## Strain along [110] under uniaxial stress needed to reach a target uniaxial stress in CdTe (zinc blende)

We look for the strain along [110] under uniaxial stress at which the uniaxial stress of CdTe (zinc blende) equals 0.39 GPa, allowing a tolerance of 0.08 GPa. The answer comes from calculations with PET-OMat-S+D3(BJ) in UPET 0.3.1. The data set covers the settings -2.4, -1.2, +1.2 and +2.4 % and no others.

A first calculation at -1.2 % yields -0.35 GPa. The value so far is too low. Since more stretching needs more tensile stress, the next setting to try is +1.2 %, which gives 0.35 GPa. This is within the tolerance, so the search ends here.